# The density of states near the Fermi level of crystals of space group Pm-3m: a search for a target value

Which crystal should we pick? The candidates are 11 crystals of space group Pm-3m. The goal is a density of states near the Fermi level of 0.394 states/eV per atom, within 0.020 states/eV per atom. We compute the density of states near the Fermi level of each candidate separately, with r2SCAN in the unnamed code.

Earlier calculations give the volume per atom of each candidate. They are listed below.

```
candidate,volume per atom (Å³)
Sr3MgO,29.88
Mg3InC,17.81
Y3InO,21.73
Ti4BN3,9.86
Lu3ZrTe4,26.81
HfTa3CN3,10.96
Y3MgN,23.24
Se,22.33
Ca3MgO,24.39
Zr4BN3,12.62
SbO,16.58
```

In earlier results for crystals of space group Pm-3m, volume per atom and density of states near the Fermi level mostly rise together. So we pick candidates by their volume per atom.

The first candidate is Y3MgN. Its density of states near the Fermi level comes out at 1.014 states/eV per atom. Too high, so the next pick has a smaller volume per atom. That is HfTa3CN3, at 10.96 Å³, and it comes out at 0.387 states/eV per atom. So this is the crystal that matches the target of 0.394 states/eV per atom. The search ends.